Using rSCAN in VASP, the biaxial strain in the (001) plane was adjusted from run to run to bring the density of GaInP2 (P-4m2) to 4.58 g/cm³, within 0.01 g/cm³. The available settings are limited to -2, -1, 0, +1 and +2 %.

At −1 %, the starting point, the result is 4.53 g/cm³.

It is known that stretching a crystal usually lowers its density. As the value at this point was too low, −2 % was chosen next and returned 4.58 g/cm³.

That lies close enough to 4.58 g/cm³, and the search stops after two runs.